## Density across crystals that contain carbon and choice of a crystal with the wanted value

The aim is to identify, among 14 crystals that contain carbon, one with a density of 9.906 g/cm³ (within 0.300 g/cm³), calculating candidates one after another with r2SCAN in VASP.

For each candidate, the known mean atomic mass is given in the following table.

```
candidate,mean atomic mass (u)
NbMoSiC (Pmn2_1),57
TiTaMoC3 (P3m1),60
TiTa3C4 (Cmmm),80
Hf3VWC5 (R3m),83
Zr5CN4 (I4/m),52
Hf2Nb2Mo2C5 (Cm),72
Mo3B2C (Amm2),54
Hf3Ti2C5 (Immm),69
Ta3WC4 (Cmmm),97
ScZrInC (P-6m2),66
Nb2V3C5 (I4/mmm),40
Si4GeC3 (Amm2),28
Si3GeC2 (Cc),30
Ti2W2SiC3 (P-3m1),66
```

Earlier results for crystals that contain carbon show that those with a higher mean atomic mass mostly have a higher density. This trend guided the choice of candidates. Calculation starts with Si4GeC3, which gives 3.640 g/cm³. Since the value is below the target, the next choice is ScZrInC, whose mean atomic mass is higher at 66 u. The result is 5.908 g/cm³. Since the value falls short, a candidate with a higher mean atomic mass comes next. That is Hf3VWC5 (83 u), which gives 12.263 g/cm³. Next, TiTa3C4 is chosen, since its mean atomic mass of 80 u lies nearest to 77 u, where a straight line through the last two results meets the target. It gives 12.136 g/cm³. The value lies above the target. The search therefore moves to Hf3Ti2C5, whose mean atomic mass of 69 u is lower, and obtains 9.910 g/cm³. The search thus ends with this crystal, which meets the target within the tolerance.